# Identifying a crystal with a prescribed band gap among crystals of space group Cm

The goal was to identify which of 12 crystals of space group Cm has a band gap of 2.47 eV to within 0.10 eV. For this purpose, the band gap was calculated with HSE06 in VASP, one candidate after another. All calculations were performed on structures that had previously been relaxed with r2SCAN. Each candidate's mean atomic mass was known beforehand and is given in the table below.

| candidate | mean atomic mass (u) |
|---|---|
| YScIn2N4 | 52.44 |
| Al4InSb2P3 | 55.92 |
| ScGaIn4N6 | 54.83 |
| AlIn2BiAs2 | 102.57 |
| YScC3N6 | 23.09 |
| Ga4As3P | 66.83 |
| Si5Ge6Sn | 57.91 |
| Ge2TeSe | 87.96 |
| ZnCu2SiSeS3 | 49.46 |
| Zr2Hf2SeS7 | 70.23 |
| Cd6TeSe4S | 95.83 |
| Ge2Sb2Te5 | 114.09 |

The choice of candidates was guided by earlier results for crystals of space group Cm, in which a higher mean atomic mass mostly goes together with a smaller band gap.

The search started with Al4InSb2P3, whose band gap comes out as 1.65 eV. This is below the target, so we turned to a crystal with a lower mean atomic mass, namely YScC3N6 (23.09 u), which gives 3.24 eV. A straight line through the last two results puts the target at a mean atomic mass of about 38.99 u. Of those left, ZnCu2SiSeS3 comes nearest (49.46 u), and it gives 2.30 eV. The search does not yield a crystal with the desired properties. On the basis of the results already in hand and the rule that directed the choice of candidates, such a crystal would have a mean atomic mass from 23.09 u to 49.46 u, but none of the untried candidates lies in this range. The nearest approach to it came from ZnCu2SiSeS3, with 2.30 eV.